Among 13 crystals that contain calcium, one is sought with a volume per atom of 20.4 Å³, within 0.9 Å³. Since each volume per atom must be calculated with rVV10 in Quantum ESPRESSO 7.5, the candidates are taken one by one. The candidates and their known mean atomic mass are as follows.

| candidate | structure | mean atomic mass (u) |
|---|---|---|
| SrCaTe2 | P4/mmm | 95.72 |
| Rb2CaH4 | I4/mmm | 30.72 |
| CaCdC2O6 | R-3 | 27.25 |
| CaSi2 | P6/mmm | 32.08 |
| SrCaS2 | P4/mmm | 47.95 |
| CaSn3 | Cu3Au type | 99.05 |
| CaMgC2O6 | R-3 | 18.44 |
| CaSi2 | fluorite | 32.08 |
| Ca3H2I4 | I4/mmm | 69.98 |
| CaSi2 | R-3m | 32.08 |
| BaCaTi2O6 | P4/mmm | 36.91 |
| Ca2GeSnF8 | P4mm | 35.29 |
| CaPd2P2 | I4/mmm | 62.97 |

Earlier results for crystals that contain calcium show that those with a higher mean atomic mass mostly have a larger volume per atom. This guides the choice of the next candidate. For SrCaS2, taken first, the result is 25.6 Å³. The value is above the target, which points to a lower mean atomic mass. Accordingly, CaSi2 (P6/mmm) (mean atomic mass 32.08 u) is calculated and gives 20.8 Å³. CaSi2 (P6/mmm) meets the target with 20.8 Å³.